Among 8 films that contain fluorine, the aim was to find one with an electron affinity of 4.385 eV, within 0.200 eV. Each candidate was calculated separately with PBEsol+D3(BJ) in SIESTA 5.4.2.

For each candidate, the band gap was known from earlier calculations. The values were as follows.

```
candidate      crystal structure                     film  band gap (eV)
ZnHgF4(100)                 Cmmm                    3.5 Å           0.93
LaOF(0001)                  R-3m                   13.4 Å           4.09
LuOF(0001)                  R-3m                   12.4 Å           4.64
KSbF6(001)                 Fm-3m                    9.0 Å           4.85
RbLaF4(11-20)               R-3m                    8.3 Å           6.19
RbAgF2(001)                    –  11 Å, Ag at the surface           1.81
SrF2(111)               fluorite                   16.6 Å           6.79
LaAgF4(11-20)               R-3m                    8.3 Å           2.62
```

Earlier results for films that contain fluorine showed that those with a larger band gap mostly had a smaller electron affinity, and this was used to guide the choice of candidates.

The search began with LuOF(0001). Its electron affinity came out as 1.846 eV.

Because the result was too low, the search turned to a smaller band gap. RbAgF2(001), with a band gap of 1.81 eV, gave 4.457 eV.

This crystal was therefore the one sought, found after two runs.